The task is to find the biaxial strain in the (001) plane at which KAl2TlF8 (Cmmm) has a mean nearest-neighbour distance of 1.9823 Å, to within 0.0008 Å. The calculations use PBEsol in VASP 6.6.1. The calculations can be set up for the following settings and no others: -1, 0, +1 and +2 %.

A first run at +2 % returns 1.9879 Å.
The value so far is too high. Since stretching a crystal usually moves its atoms apart, the next run uses 0 %. It gives 1.9797 Å.
From the last two runs, a linear estimate gives roughly +0.6 %. The nearest setting is +1 %, with a result of 1.9839 Å.
The search ends without a setting inside the tolerance. The results for 0 % and +1 %, which are neighbours, enclose the target of 1.9823 Å. Of these, +1 % comes closest with 1.9839 Å. Drawing a straight line between them gives about +0.6 % for the target.